### Search among crystals of space group P2_1/c for a specified minimum direct gap

A crystal with a minimum direct gap of 4.6 eV, within a tolerance of 0.1 eV, is sought among 12 crystals of space group P2_1/c. Calculations are performed one crystal at a time, with HSE06@PBE in GPAW. The geometries were taken from an earlier relaxation with PBE.

For guidance, the mean atomic mass of every candidate, known in advance, is tabulated below.

| candidate | mean atomic mass (u) |
|---|---|
| NbNO | 41 |
| Y2MgZrO6 | 39 |
| Sr2Bi2O5 | 75 |
| ZnSiN2 | 30 |
| Na2ZnS2 | 35 |
| ZnGeN2 | 42 |
| Ba2Bi2O5 | 86 |
| AgP2 | 57 |
| CsBSe3 | 76 |
| NbAlO4 | 31 |
| SrPSe3 | 71 |
| Ca2Bi2O5 | 64 |

In earlier results for crystals of space group P2_1/c, the mean atomic mass and the minimum direct gap mostly move in opposite directions: a higher mean atomic mass goes with a smaller minimum direct gap. This trend is used in selecting the next candidate. A first calculation for NbNO gave a minimum direct gap of 3.2 eV. As the last result is too low, ZnSiN2, with a lower mean atomic mass (30 u), was calculated next and gave 4.6 eV. This crystal reproduces 4.6 eV within the tolerance and is therefore the one that was looked for.